I am looking for a crystal among 12 crystals of space group P4/nmm whose bulk modulus is 94.49 GPa, give or take 6.00 GPa. Each candidate is calculated separately with PBEsol in the unnamed plane-wave code. The table below lists the volume per atom of each candidate from earlier calculations.

| candidate | volume per atom (Å³) |
|---|---|
| NaZnAs | 19.93 |
| TaSiP | 14.81 |
| TiInN2 | 11.05 |
| ZrTiAg | 18.48 |
| BaSrHfSnO6 | 13.91 |
| NaZnGe | 19.87 |
| ThNCl | 18.79 |
| LiMgBi | 22.74 |
| LiMgAs | 17.20 |
| ZrWN | 14.17 |
| LiMgSb | 21.12 |
| BaGa2 | 26.95 |

Earlier results for crystals of space group P4/nmm show that those with a larger volume per atom mostly have a lower bulk modulus. This relation guides the choice among the candidates.

1. Starting with NaZnGe, I obtain a bulk modulus of 37.63 GPa.
2. That is too low, so the next candidate should have a smaller volume per atom. I chose TaSiP, whose volume per atom is 14.81 Å³. It gives 190.04 GPa.
3. A straight line through the last two points gives a target volume per atom of roughly 17.98 Å³. Among those left, ZrTiAg is closest at 18.48 Å³, and its result is 119.07 GPa.
4. Since the result is above the target, I picked a crystal with a larger volume per atom: ThNCl, at 18.79 Å³. It gives 94.04 GPa.

That is within tolerance of the target, so this is the crystal the search was for.